**Density of SrHfTiPbO6 (I-4) as a function of biaxial strain in the (100) plane**

Aim: to find the biaxial strain in the (100) plane at which the density of SrHfTiPbO6 (I-4) reaches 8.14 g/cm³, within 0.02 g/cm³. Method: PBEsol calculations in VASP. The available settings are limited to -2, -1, 0, +1 and +2 %, and each run uses one of these.

First setting: 0 %. Result: 8.05 g/cm³.

The current result is too low. It is known that stretching a crystal usually lowers its density, so the search moves to -1 %, where the value is 8.15 g/cm³.

With this result inside the tolerance, the search is concluded.

Interpolation between runs: exactly 8.14 g/cm³ at about -0.90 %.